**Matching a target elastic constant C44 within crystals that contain vanadium**

Which of 11 crystals that contain vanadium reaches an elastic constant C44 of 209.3 GPa? A deviation of up to 6.0 GPa is accepted. The candidates are calculated one after the other, using PET-OMAD-S in UPET. For each candidate, the formation energy was calculated earlier. The table below collects these values.

```
candidate,formation energy (eV/atom)
V2WP3 (P-62c),-0.8276
Zr2VCN2 (I4mm),-1.2948
TaNb2VC4 (I-4m2),-0.5765
Ta3Nb2VN6 (P321),-1.2900
Ti2VC3 (P-3m1),-0.8222
ScTi6V (P-6m2),0.1067
VZn3 (Cu3Au type),-0.0710
NbV4Mo (F-43m),-0.0134
Ti3V2N5 (R-3m),-1.6485
Ta3V2WC6 (P-6),-0.0574
Ta3NbV2N6 (P321),-1.2379
```

Among crystals that contain vanadium, a higher formation energy mostly goes with a lower elastic constant C44. Earlier results show this. The search uses it as a guide.

Ta3V2WC6 is calculated first. It gives 128.8 GPa. The last result is too low. A crystal with a lower formation energy is next. This is V2WP3, with a formation energy of -0.8276 eV/atom. It gives 207.7 GPa. The tolerance is met. This crystal is the result of the search.